Tuning Si3Ge2C3 (Cmm2) to a wanted in-plane stress by varying the biaxial strain in the (001) plane

To find the biaxial strain in the (001) plane that brings the in-plane stress of Si3Ge2C3 (Cmm2) to 2.18 GPa (within 0.40 GPa), I ran a series of PBE calculations with GPAW. You can't pick an arbitrary value here. Runs are possible only at -1.5, -0.75, +0.75 and +1.5 %.

Starting at −0.75 %, the run gives −2.16 GPa. At this point the result is too low. The physics helps here: more stretching needs more tensile stress. So +0.75 % is the sensible next step, and it returns 2.02 GPa. The result is within the tolerance around the target, which ends the search after two runs.